Finding a chosen defect formation energy among point defects in crystals that contain caesium

Using the unnamed code with PBEsol, the defect formation energy is calculated for one of 11 point defects in crystals that contain caesium after another, until one comes within 0.1 eV of 3.5 eV. For each candidate, the maximum shift of a host atom is known from earlier calculations:

| candidate | crystal structure | defect | max. shift of a host atom (Å) |
|---|---|---|---|
| CsIO3 | R3m | I interstitial, cell of 36 atoms | 2.02 |
| CsGeBr3 | R3m | Br interstitial, cell of 36 atoms | 1.60 |
| CsCN | Amm2 | C interstitial, cell of 37 atoms | 1.03 |
| CsKAg4IBrCl4 | Pm | O interstitial, cell of 25 atoms | 0.75 |
| CsRb3H4 | Pm-3m | Rb vacancy, cell of 31 atoms | 0.26 |
| Cs2YAgBr6 | Fm-3m | Br vacancy, cell of 29 atoms | 1.57 |
| CsOs2O6 | Fd-3m | Cs vacancy, cell of 35 atoms | 0.16 |
| CsMn2P2 | I4/mmm | Mn vacancy, cell of 24 atoms | 0.19 |
| CsLaS2 | R-3m | S vacancy, +2% biaxial strain in the (0001) plane, cell of 27 atoms | 0.18 |
| Cs2HgGeCl6 | Amm2 | Hg interstitial, cell of 31 atoms | 1.02 |
| Cs4ZrHfI12 | R-3m | Cs vacancy (site 1 of 2), cell of 35 atoms | 0.09 |

The choice here is guided by earlier results for point defects in crystals that contain caesium, where a larger maximum shift of a host atom has mostly come with a lower defect formation energy.

1. The search starts with the Br interstitial in CsGeBr3, which gives 0.3 eV.
2. Since the result is below the target, a crystal with a smaller maximum shift of a host atom comes next. The Cs vacancy in CsOs2O6, at 0.16 Å, gives 3.6 eV.

That is close enough to 3.5 eV, which makes this the crystal the search was after.